Using r2SCAN in GPAW 26.7.0, we search for the pressure at which the lattice parameter a of CsF (rock salt) lies within 0.020 Å of 5.900 Å. In this exercise the calculations can be carried out only at the settings 0, 2, 4 and 6 GPa, so the answer must be chosen from among these values.

We begin at 0 GPa and obtain 6.029 Å. At this stage the value is too high. It is known that pressure usually shortens the lattice parameters, and so the setting 2 GPa should bring the value closer to the target. The run gives 5.895 Å. This falls within the tolerance, and with it the search ends after two runs in all. Interpolation between the calculated points puts the setting for exactly 5.900 Å at roughly 1.93 GPa.